Searching crystals of space group R-3m that contain oxygen for a target minimum direct gap

Using PBEsol in ABINIT 10.8.3, we calculate the minimum direct gap of 12 crystals of space group R-3m that contain oxygen one at a time until we find one that reaches 2.135 eV within 0.100 eV. From earlier calculations we already know the formation energy of each candidate, as listed in the following table.

```
candidate	formation energy (eV/atom)
CaZnO2	-2.172
Zr3SiO8	-3.159
LiAlO2	-2.810
Na2Li2SeO	-1.060
ZrHfO4	-3.520
CuScO2	-2.417
LiScO2	-2.910
Cu3AgO2	-0.318
Zn2Al3InO8	-2.377
HfGeO4	-2.287
ScAgO2	-2.330
LiCu3O2	-0.730
```

Our choice is guided by earlier results for crystals of space group R-3m that contain oxygen, in which a higher formation energy mostly went along with a smaller minimum direct gap.

The search opens with LiAlO2, whose calculated minimum direct gap is 6.474 eV. As the last result is too high, we pick Cu3AgO2, whose formation energy of -0.318 eV/atom is higher, and find 0.785 eV. A straight line through the last two results puts the target at a formation energy of about -0.909 eV/atom. Of the crystals left, Na2Li2SeO comes nearest, with -1.060 eV/atom, and it gives 1.253 eV. By a linear estimate from the last two results, the target should lie at a formation energy of about -2.458 eV/atom. The candidate left that comes nearest is CuScO2, with -2.417 eV/atom, and its result is 2.187 eV. Since this is within the tolerance of the target, this crystal is the one we were looking for.